This section finds the pressure at which CrPCl (P-6m2) has a density of 3.371 g/cm³, within 0.020 g/cm³. The runs use rev-vdW-DF2 in VASP. The calculations cover only the settings 0, 1, 2 and 4 GPa.

The first setting is 0 GPa. It gives 3.267 g/cm³. The next run uses 1 GPa and gives 3.371 g/cm³. This choice follows from the last result, which was too low, and from the fact that pressure raises the density. This meets the target of 3.371 g/cm³ within the tolerance. The search is complete.